## Searching crystals that contain arsenic for a target effective electron mass

Using PBE in CP2K, the effective electron mass is calculated candidate by candidate until one of the 13 crystals that contain arsenic comes within 0.02 mₑ of 0.50 mₑ. Earlier calculations give the band gap for every candidate, as listed here.

```json
[
  {"candidate": "Al3Sb2As (P3m1)", "band gap (eV)": 0.3},
  {"candidate": "Al3In2As5 (R3m)", "band gap (eV)": 0.5},
  {"candidate": "Al2Ga4As3P3 (P1)", "band gap (eV)": 1.1},
  {"candidate": "AlGa2AsP2 (I-4m2)", "band gap (eV)": 1.2},
  {"candidate": "AlGaBAs3 (C222_1)", "band gap (eV)": 1.1},
  {"candidate": "Al3Ga2Sb2As3 (Cm)", "band gap (eV)": 0.4},
  {"candidate": "Al2SbAs (C222)", "band gap (eV)": 1.2},
  {"candidate": "Al4GaAs5 (R3m)", "band gap (eV)": 1.1},
  {"candidate": "Al3In3Sb2As2P2 (Cm)", "band gap (eV)": 0.3},
  {"candidate": "Ta2PbAs2O9 (I4/mmm)", "band gap (eV)": 2.0},
  {"candidate": "Al4Ga3As3P4 (R3m)", "band gap (eV)": 1.1},
  {"candidate": "B3SbAsP (P3m1)", "band gap (eV)": 0.6},
  {"candidate": "Na3AsH6O7 (R3)", "band gap (eV)": 3.9}
]
```

The choice of candidates follows a pattern seen in earlier results for crystals that contain arsenic: a larger band gap mostly comes with a larger effective electron mass.

Starting with Al3Ga2Sb2As3, the calculation gives 0.05 mₑ.

With the result too low, Na3AsH6O7 follows, having a larger band gap of 3.9 eV. It gives 0.50 mₑ.

That makes it the crystal sought, and the search stops after two runs.